We want to know at what biaxial strain in the (001) plane the band gap of CaSe (rock salt) comes to 3.18 eV, give or take 0.01 eV. To find out, we run TASK in GPAW 26.7.0. All structures used here were first relaxed with PBEsol. You can pick from -3, -2, -1 and 0 %, and no other settings are possible for the runs.

At 0 %, our first calculation gives 3.34 eV. The first run, at the outermost setting, gave a value that is too high. With that, the search can only move in one direction. Next comes -1 %, with a result of 3.28 eV. Drawing a straight line through the last two results, the target lies near -2.7 %. The nearest available setting, -3 %, gives 3.14 eV. From the last two runs, a linear estimate puts the target at roughly -2.4 %. We run at -2 %, as close as we can get, and obtain 3.21 eV. The search ends without a match. The results for -3 % and -2 %, which sit next to each other, bracket the target of 3.18 eV, yet both miss it by more than the tolerance. -2 % is closer, at 3.21 eV, and a linear estimate puts the target at about -2.4 %.